The search covers 15 films that contain tantalum. The goal is an ionisation energy of 5.7 eV, within 0.1 eV. One by one, candidates get an r2SCAN calculation in the unnamed code. Earlier calculations give the mean nearest-neighbour distance of each candidate. The table lists them.

| candidate | crystal structure | film | mean nearest-neighbour distance (Å) |
|---|---|---|---|
| YTaO4(110) | C2/c | 9.5 Å | 1.953 |
| Ta2AsP(11-20) | P-6m2 | 6.6 Å | 2.490 |
| ScHfTaO6(100) | P4_2nm | 9.6 Å | 1.952 |
| TaInO4(001) | P2/c | 10.4 Å | 1.937 |
| LaTaSiGeO8(100) | I-4m2 | 3.5 Å | 1.765 |
| ScZrTaO6(100) | P4_2nm | 4.8 Å | 1.915 |
| ScTaO4(010) | C2/c | 16.2 Å | 1.930 |
| TaGaO4(010) | P2/c | 16.7 Å | 1.904 |
| TaAgS3(110) | Cmcm | 6.5 Å | 2.409 |
| Li2TaSbO6(11-20) | R-3 | 5.2 Å | 1.901 |
| LaTaO4(100) | I-4m2 | 10.0 Å | 2.005 |
| Li2TaNbO6(11-20) | R-3 | 10.3 Å | 1.885 |
| LaTaSi2O8(100) | I-4m2 | 3.4 Å | 1.718 |
| Zr2TaSiC4(11-20) | P3m1 | 6.8 Å | 1.995 |
| MgTaNbO6(100) | P-42_1m | 4.7 Å | 1.871 |

Among films that contain tantalum, a larger mean nearest-neighbour distance mostly goes with a lower ionisation energy, according to earlier results. The search uses this to pick the next candidate. The first candidate is ScHfTaO6(100). Its ionisation energy comes out at 8.1 eV. To bring the value down, we need a larger mean nearest-neighbour distance. TaAgS3(110) has 2.409 Å and gives 5.6 eV. This crystal is the one that was sought, and the search stops.